We seek the biaxial strain in the (10-10) plane at which MgZn4O5 (R3m) has a mean nearest-neighbour distance of 1.960 Å (tolerance 0.001 Å). The mean nearest-neighbour distance is calculated with rigid-ion Morse, using LAMMPS. The runs are restricted to -2, -1, 0, +1 and +2 %, and no other settings are available.

We start at 0 % and obtain 1.964 Å.
The value so far is too high. Since stretching a crystal usually moves its atoms apart, the next setting to try is -1 %, which gives 1.958 Å.
Between the neighbouring settings -1 % and 0 % the result passes 1.960 Å, but neither comes within the tolerance. The best available is -1 %, giving 1.958 Å. Drawing a straight line between the two results, the target would be reached at about -0.7 %.